Calculations with r2SCAN in VASP 6.6.1 were used to determine the share of Ca replaced by Mg at which the volume per atom of Ca3WO6 (P2_1/c) reaches 11.525 Å³, within 0.030 Å³. No settings other than 0, 33.3, 66.7, 83.3 and 100 % were considered in the calculations.

The search is started at 0 %, where 12.959 Å³ is obtained.

A value that was too high was obtained in the first run, which used one of the two extreme settings. The remaining candidates all lay on one side, and 33.3 % was taken next. The result was 11.615 Å³.

The last step did not go far enough, although in the right direction. The next run is made at 66.7 %, yielding 11.535 Å³.

The deviation from the target is within the tolerance. The search was therefore closed.